Candidates are calculated one after another until one has a band gap of 2.293 eV, within 0.100 eV. The pool holds 16 crystals that contain cadmium. The method is LDA in GPAW 26.7.0. Relaxation of the structures was done separately, with HSE06. The candidates and their known mean atomic masses are listed below.

\begin{tabular}{lrr}
\hline
candidate & structure & mean atomic mass (u) \\
\hline
CdCu2SiTe4 & I-4 & 97.25 \\
Mg5CdS6 & Cm & 35.52 \\
In2CdSiO6 & R-3 & 46.61 \\
GaCd2AgS4 & I-42m & 66.33 \\
Mg2CdS3 & Cc & 42.87 \\
CdSe & wurtzite & 95.69 \\
MgCd5S6 & Cm & 64.89 \\
LiInCd2Se4 & I-42m & 82.81 \\
Lu2CdSiO6 & R-3 & 58.64 \\
GaCdCuS3 & Cm & 56.98 \\
CdCu2SnS4 & I-4 & 60.81 \\
CdS & zinc blende & 72.23 \\
GaCd2AuS4 & I-42m & 77.47 \\
ZnGa2CdCu2S6 & P1 & 53.06 \\
CdSn5S6 & C2/m & 74.86 \\
CdCuAgSiTe4 & I-4 & 102.79 \\
\hline
\end{tabular}

For crystals that contain cadmium, the mean atomic mass and the band gap tend to move in opposite directions. A higher mean atomic mass usually means a smaller band gap. The search uses this pattern.

The calculation for CdSn5S6 comes first. Its band gap is 0.149 eV. This is below the target. The next candidate should have a lower mean atomic mass. The choice is Mg5CdS6 (35.52 u), which gives 2.594 eV. The linear estimate from the last two results is a mean atomic mass of roughly 40.36 u. Mg2CdS3, with 42.87 u, is the closest of those left, and its result is 2.231 eV. This crystal is the one that was looked for.